# Search over strain along [0001] under uniaxial stress for a target volume per atom in MgO (P6_3/mmc)

Using SIESTA with AM05, we locate the strain along [0001] under uniaxial stress at which MgO (P6_3/mmc) reaches a volume per atom of 11.54 Å³ to within 0.01 Å³. The available settings are limited to 0, +0.75, +1.5 and +2.25 %.

A first run at 0 % gives a value of 11.40 Å³.
We know that stretching a crystal usually gives it more volume. As the present value is too low, the search continues with +1.5 % and obtains 11.49 Å³.
A linear estimate from the last two runs places the target near +2.33 %. We run the closest available setting, +2.25 %, and obtain 11.54 Å³.
This lies within the tolerance of the target, and the search ends here.